The aim of this series of runs is to find the biaxial strain in the (0001) plane at which the volume per atom of InS (P-6m2) reaches 27.145 Å³, within 0.070 Å³. Each run is a PBE+D3(BJ) calculation in VASP. The settings available for runs are -1.5, 0, +1.5 and +3 %, and each run uses exactly one of them.

The first run, at 0 %, gives 26.182 Å³.
The value so far was too low, and since stretching a crystal usually gives it more volume, the search moved to +3 %, which gave 27.109 Å³.
The result falls within the tolerance around the target 27.145 Å³, which ended the search after two runs.